# A target effective electron mass among crystals that contain antimony

Using r2SCAN in VASP, we calculate the effective electron mass of 13 crystals that contain antimony one at a time until one comes to 0.104 mₑ, within 0.020 mₑ.

The table below gives the minimum direct gap for each candidate, as obtained in earlier calculations.

| candidate | minimum direct gap (eV) |
|---|---|
| Al2GaSb2P (Imm2) | 0.88 |
| Al4SbAs2P (I-4) | 1.45 |
| AlGaIn2Sb3As (Cm) | 0.38 |
| Ca3SbN (Pm-3m) | 0.72 |
| In3SbP2 (Imm2) | 0.32 |
| Al3GaSb2AsP (Pm) | 1.14 |
| BaSb2O6 (P-31m) | 3.87 |
| Y2Mg3Sb4 (P-43m) | 1.75 |
| Cs2AgSbCl6 (Fm-3m) | 2.66 |
| Na2BiSbO6 (R3) | 2.26 |
| AlIn2SbP2 (Imm2) | 0.69 |
| Al4GaSb4As (Cm) | 1.17 |
| NaSb (P2_1/c) | 0.88 |

Within crystals that contain antimony, earlier results show the minimum direct gaps and effective electron masses mostly rising together, with a larger minimum direct gap usually meaning a larger effective electron mass. This is what guides our choice.

We start with BaSb2O6, which gives 0.434 mₑ.

Too high, so we move to a smaller minimum direct gap and try Al4SbAs2P (1.45 eV). Its result is 0.287 mₑ.

To bring the result down, we choose In3SbP2, whose minimum direct gap is smaller at 0.32 eV. The calculation gives 0.039 mₑ.

A straight line through the last two results puts the target at a minimum direct gap of about 0.62 eV. Of the candidates left, AlIn2SbP2 comes nearest (0.69 eV), and it gives 0.099 mₑ.

This is the crystal we were looking for, and the search ends here.